Finding the biaxial strain in the (0001) plane that gives VB2 (P6/mmm) a chosen volume per atom

This search looks for the biaxial strain in the (0001) plane that gives VB2 (P6/mmm) a volume per atom of 7.730 Å³ ± 0.010 Å³. The runs are made with MACE-MPA-0 in MACE 0.3.16. The available settings are limited to -3, -2, -1 and 0 %.

The search begins at 0 %, which gives 7.826 Å³. So far the value is too high. It is known that stretching a crystal usually gives it more volume. This points to -1 % as the next setting. The result is 7.726 Å³. This matches the target of 7.730 Å³ within the tolerance. The search stops here.